Data on films that contain silicon: selection by electron affinity

Which of 12 films that contain silicon has an electron affinity of 3.739 eV, within 0.100 eV? The electron affinity is calculated for one candidate at a time, with PBEsol in GPAW. The crystal structures had been relaxed with r2SCAN before these calculations. Listed below, for each candidate, is the band gap as obtained in earlier calculations.

| candidate | crystal structure | film | band gap (eV) |
|---|---|---|---|
| Si2N2O(010) | Cmc2_1 | 11.1 Å | 3.260 |
| SiGe(010) | Ama2 | 11.1 Å, H-capped | 1.007 |
| LiSi2N3(110) | Cmc2_1 | 4.6 Å | 3.316 |
| SiO2(0001) | P3_221 | 7.3 Å | 3.883 |
| SnSiO4(100) | P-42_1m | 6.8 Å | 1.999 |
| Si5Sn(010) | Imm2 | 5.9 Å, H-capped | 1.134 |
| Rb2SiF6(110) | Fm-3m | 12.2 Å | 6.660 |
| MgSiO3(001) | C2/c | 7.4 Å | 3.045 |
| Si2GeN4(010) | P2_1/m | 5.9 Å | 1.614 |
| Si3Ge2SnC2(11-20) | P3m1 | 7.2 Å | 0.340 |
| SiGeO4(100) | P2_1 | 4.3 Å | 4.402 |
| Si3Sn(010) | Fmm2 | 14.5 Å, H-capped | 0.437 |

The choice was guided by earlier results for films that contain silicon, in which the electron affinity is mostly smaller where the band gap is larger. First, Rb2SiF6(110) is calculated, giving an electron affinity of 1.343 eV. A crystal with a smaller band gap is required, as the last value is too low. MgSiO3(001), whose band gap is 3.045 eV, yields 2.803 eV. A straight line through the last two results puts the target at a band gap of about 0.727 eV. Of the remaining candidates, SiGe(010) comes closest with 1.007 eV, and it gives 3.721 eV. The target of 3.739 eV is matched within the tolerance by this crystal, and the search was closed after three runs.